Goal: find the share of As replaced by P at which the effective electron mass of Al3Ga2InAs6 (Cm) equals 0.06 mₑ to within 0.01 mₑ. Method: PBEsol calculations in VASP. Only the following settings can be used in a run: 0, 33.3, 50, 75 and 100 %.

The first run, at 50 %, gives 0.11 mₑ. The result is too high, and one point does not give a direction. A second run at 33.3 % gives 0.09 mₑ. A straight line through the last two runs reaches the target at about 8 %. The nearest available setting is 0 %, and it gives 0.06 mₑ. This lies within the tolerance around the target, and the search is complete after three runs.